### Search over strain along [010] under uniaxial stress for a target uniaxial stress of Al2In2P3N (Pmm2)

The question addressed is at which strain along [010] under uniaxial stress the uniaxial stress of Al2In2P3N (Pmm2) reaches -4.1 GPa, within 0.4 GPa. This is answered by PBEsol calculations in the unnamed code. Calculations can be carried out only at the following settings: -3, -1.5, +1.5 and +3 %.

A first run was made at +1.5 %, giving 1.8 GPa. With the value so far being too high, the search is moved towards -3 %, because more stretching needs more tensile stress. This run gives -4.1 GPa. This agrees with the target of -4.1 GPa within the tolerance. The search is therefore completed, after two runs.